I look for an electron affinity of 2.2 eV, within 0.1 eV, among 11 films that contain oxygen. Each candidate is calculated separately with RPBE in SIESTA 5.4.2. The geometries come from an earlier PBE relaxation. Known band gaps of the candidates, from earlier calculations:

| candidate | crystal structure | film | band gap (eV) |
|---|---|---|---|
| SrZrO3(001) | Pnma | 11.7 Å | 3.732 |
| ZrO2(010) | P2_1/c | 7.9 Å | 2.332 |
| Sc2TiSiO7(010) | Cm | 4.4 Å | 3.064 |
| LiGeBO4(100) | I-4 | 6.8 Å | 3.448 |
| SiGeN2O(010) | Cm | 6.0 Å | 1.786 |
| LaGaO3(11-20) | R-3c | 5.6 Å | 2.991 |
| Ag2CO3(001) | P2_1/m | 15.0 Å | 0.890 |
| SnSiO4(100) | Pmn2_1 | 6.0 Å | 1.233 |
| MgTi2O5(001) | Cmcm | 5.1 Å | 2.704 |
| NbVO5(010) | Cm | 3.7 Å | 2.231 |
| Si2N2O(110) | Cmc2_1 | 4.7 Å | 3.388 |

Previous results for films that contain oxygen link band gap and electron affinity. Those with a larger band gap mostly have a smaller electron affinity, and I choose on that basis. I begin with NbVO5(010) and get an electron affinity of 4.4 eV. Too high. Moving to a larger band gap, the next choice is LiGeBO4(100) (3.448 eV), which yields 3.5 eV. That is above the target. Next is SrZrO3(001), with a larger band gap of 3.732 eV. Result: 1.6 eV. The search did not find the crystal. I expect its band gap to be between 3.448 eV and 3.732 eV, given the results so far and the rule that guided the search. No untried candidate lies in that window. The nearest was SrZrO3(001), at 1.6 eV.